Among 10 crystals of space group P2/c, I looked for one with a density of 7.0 g/cm³ within 0.1 g/cm³, calculating the density with PET-MAD-S 1.6 in UPET 0.3.1 for one candidate at a time. The mean atomic mass of each candidate is already known and is listed in the table below.

| candidate | mean atomic mass (u) |
|---|---|
| MgWS4 | 56 |
| LaTaO4 | 64 |
| MgWO4 | 45 |
| BiSb | 165 |
| YTaO4 | 56 |
| LuTaO4 | 70 |
| CaCuAuSn2 | 108 |
| ScTaO4 | 48 |
| ZrSiO4 | 31 |
| Mg3SbAs | 54 |

Within crystals of space group P2/c, earlier calculations show that the density mostly rises together with the mean atomic mass, such that a higher mean atomic mass means a higher density. The search followed this trend.

1. The search opened with CaCuAuSn2, which yielded 7.8 g/cm³.
2. The value exceeds the target. I therefore chose a candidate with a lower mean atomic mass, namely LuTaO4 (70 u), and obtained 9.8 g/cm³.
3. The result for LuTaO4 moved away from the target, contrary to the rule of thumb, so the mean atomic mass is evidently not all that matters. I continued the search nonetheless. With the result too high, I selected MgWO4, which has a lower mean atomic mass of 45 u. It yielded 6.9 g/cm³.

This matches the target of 7.0 g/cm³ within the tolerance, so the search ended here after three runs.